Among 10 crystals of space group P4_2/mmc, which one has a transverse speed of sound of 1.34 km/s? The tolerance is 0.04 km/s. Candidates are calculated one after another with PET-OMat-S in UPET.

Each candidate's mean atomic mass is already known. The table below shows these values.

| candidate | mean atomic mass (u) |
|---|---|
| PdO | 61.21 |
| MnNi2Sb | 73.52 |
| PtS | 113.57 |
| SnSe | 98.84 |
| MnAlCo2 | 49.95 |
| PdS | 69.24 |
| CuO | 39.77 |
| NiS | 45.38 |
| PtSe | 137.03 |
| PdSe | 92.70 |

Within crystals of space group P4_2/mmc, the mean atomic masses and transverse speeds of sound from earlier results mostly move in opposite directions. A higher mean atomic mass thus points to a lower transverse speed of sound. This guides which candidate is tried next.

The first candidate is SnSe. Its transverse speed of sound comes out as 1.16 km/s.

The value is below the target. The next candidate needs a lower mean atomic mass. PdSe has 92.70 u and gives 1.35 km/s.

This crystal meets the requirement. The search ends after two runs.